We seek, among 13 crystals that contain sulfur, one whose bulk modulus is 64.09 GPa within 2.00 GPa, calculating the bulk modulus of one candidate at a time with PET-OMAD-S in UPET 0.3.1. The volume per atom of each candidate is known from earlier calculations:

```
candidate    structure  volume per atom (Å³)
Re3As2S3         P-62m                15.747
ZnHgSnSeS3          P1                24.502
Sc6As2S           C2/m                19.717
MgCd2S3           Imm2                23.955
Cd2Pb3Te2S3        R3m                26.016
Mg5TeSeS3           Cm                19.668
Sc2GeS4           Cccm                19.954
Zn4Se3S          P-4m2                21.541
BiSb3Te4S2          Cm                29.496
LiInS2           I-42d                22.401
MgSO4             Cmcm                11.120
Ge2SnSe2S         P3m1                22.539
Pb8Te7S           Pmmm                32.528
```

Among crystals that contain sulfur, a larger volume per atom has mostly gone with a lower bulk modulus in earlier results. The choice of candidate follows this trend.

Starting with ZnHgSnSeS3, the bulk modulus comes out as 30.83 GPa.

Below the target, so the choice moves to a smaller volume per atom. Mg5TeSeS3 (19.668 Å³) gives 64.01 GPa.

This crystal is the one sought, and the search ends.